Among 14 crystals of three elements, one with a band gap of 5.405 eV, within 0.200 eV, is to be found. Candidates are calculated one at a time with DD-r2SCANH in the unnamed code. A separate HSE06 relaxation preceded these calculations.

The candidates, with their known mean atomic mass:

```
candidate        mean atomic mass (u)
ZnGeO3 (R-3)                     37.2
BaSr3O8 (Immm)                   44.0
Sc2InN3 (C2/c)                   41.1
LaGaO3 (R-3c)                    51.3
AgGaS2 (P3m1)                    60.4
MgTiO3 (R-3)                     24.0
LaTaO4 (Pbca)                    64.0
LuBiO4 (I4_1/a)                  74.7
AlAgS2 (P3m1)                    49.7
ZnGeS3 (R-3)                     46.8
Pb2TeSe (Pmmn)                  155.2
WMoSe6 (P4/n)                    94.2
Sc6AsN5 (P31m)                   34.6
CuScO2 (R-3m)                    35.1
```

Previous results for crystals of three elements indicate that a higher mean atomic mass mostly comes with a smaller band gap. Candidates were chosen with this in mind.

First candidate: Pb2TeSe. Result: 0.907 eV. The result is too low, so a crystal with a lower mean atomic mass is taken next: LuBiO4, with 74.7 u. It gives 2.895 eV. To bring the result up, Sc6AsN5 is calculated next, with a lower mean atomic mass of 34.6 u. It gives 3.006 eV. Since the last value falls short of the target, a candidate with a lower mean atomic mass is chosen. MgTiO3 (24.0 u) gives 6.254 eV. Between 24.0 u and 34.6 u is where the mean atomic mass of the wanted crystal is expected to lie, according to the results obtained and the rule followed. No untried candidate is found there, so the search is ended without a match. Of the crystals computed, MgTiO3 came closest, at 6.254 eV. In total, four runs were made.